# Which of the chlorine-doped crystals had the wanted change in volume per atom

The goal was to find, among 15 chlorine-doped crystals, a crystal with a change in volume per atom of -0.990 %, give or take 0.200 %. Candidates were calculated one by one with PBEsol in the unnamed plane-wave code. Previous calculations supplied the starting point, namely the distance to the site's neighbours of each candidate, listed here.

| candidate | crystal structure | defect | mean distance to neighbours (Å) |
|---|---|---|---|
| CuAsS | Pnma | Cl-doped, cell of 24 atoms | 2.5091 |
| Zr2CN | P4/mmm | Cl-doped, cell of 32 atoms | 2.5067 |
| TiWPC | R3m | Cl-doped, cell of 28 atoms | 2.6654 |
| TaAlO4 | C2/m | Cl-doped, cell of 36 atoms | 2.4680 |
| CsAg3S2 | C2/m | Cl-doped, cell of 36 atoms | 2.9059 |
| KLuS2 | C2/m | Cl-doped, −1.5% biaxial strain in the (10-10) plane, cell of 36 atoms | 2.8195 |
| MgCdHgTe3 | P3m1 | Cl-doped, cell of 48 atoms | 2.9817 |
| Cd2SO | Cmmm | Cl-doped, +0.5% biaxial strain in the (110) plane, cell of 32 atoms | 2.6050 |
| WMoN2 | P3m1 | Cl-doped, cell of 32 atoms | 2.3161 |
| Zr2W2C3 | R3m | Cl-doped, cell of 28 atoms | 2.5069 |
| GaAgSe2 | I-42d | Cl-doped, cell of 32 atoms | 2.7430 |
| ZrTe | WC type | Cl-doped, cell of 36 atoms | 2.8267 |
| Ba2LaRuO6 | R-3 | Cl-doped, cell of 30 atoms | 2.3932 |
| MgSe | rock salt | Cl-doped, cell of 54 atoms | 2.8377 |
| Ti4TaAl2C3 | R3m | Cl-doped, cell of 40 atoms | 2.2676 |

This rule held for chlorine-doped crystals in earlier results: those with a larger distance to the site's neighbours mostly had a smaller change in volume per atom. It shaped the order of the search. First came Cl-doped Cd2SO, and its change in volume per atom turned out to be 0.927 %. That was too high, so the next candidate had a larger distance to the site's neighbours: Cl-doped CsAg3S2, with 2.9059 Å. It gave 0.596 %. Too high, and the search moved to a larger distance to the site's neighbours, choosing Cl-doped MgCdHgTe3 (2.9817 Å), which gave -1.006 %. This crystal met the target, and the search ended there.